Adjusting the pressure to set the band gap of MoS2 (P6_3/mmc)

We sought the pressure at which MoS2 (P6_3/mmc) had a band gap of 0.65 eV, within 0.01 eV, and answered the question with rev-vdW-DF2 in Quantum ESPRESSO. Only the settings 0, 1.5, 3 and 4.5 GPa were open to calculation.

The value obtained in the first run, at 0 GPa, was 0.85 eV. The first run used the extreme setting at one end of the available range, and its value was already too high. Only settings on one side of it could therefore bring the value down, and the next run used 3 GPa, which gave 0.64 eV.

This lay within the tolerance of the target, and the search ended there after two runs. Exactly 0.65 eV would have required a setting of about 2.86 GPa, as interpolated between the runs.